The task is to locate the biaxial strain in the (0001) plane for which the minimum direct gap of BaSr2MgGe2O8 (P-3m1) equals 3.793 eV, with a tolerance of 0.006 eV. All runs use PBE+D3(BJ) in CP2K 2026.2. Before these calculations, all structures had been relaxed using PBE. Calculations are available only at -4.5, -3, -1.5 and 0 %, so the question can be answered only for these settings.

The first run, at 0 %, gives 3.662 eV.
Because the opening run at the extreme end of the range already produced a value below the target, the search could move in one direction only. At -3 % the result was 3.774 eV.
Since the last step did not go far enough, the setting is moved further in the same direction, to -4.5 %, where the result is 3.792 eV.
Since the target of 3.793 eV is met within the tolerance, the search stops here.